So here's the problem: for WMoTe2Se2 (P3m1), what pressure gives a lattice parameter a of 3.319 Å, to within 0.003 Å? We'll work it out with LDA calculations in GPAW 26.7.0. The set of possible runs is limited to 0, 1.5, 3 and 4.5 GPa.

The first run, at 0 GPa, gives 3.354 Å.
The value so far is too high. We know that pressure usually shortens the lattice parameters, so the next setting should lie on the side that corrects this. That points to 1.5 GPa, which gives 3.336 Å.
If we draw a straight line through the last two runs, it reaches the target at about 2.9 GPa. The nearest setting we can use is 3 GPa, and that gives 3.320 Å.
That meets the target of 3.319 Å within the tolerance. The search took three runs in total.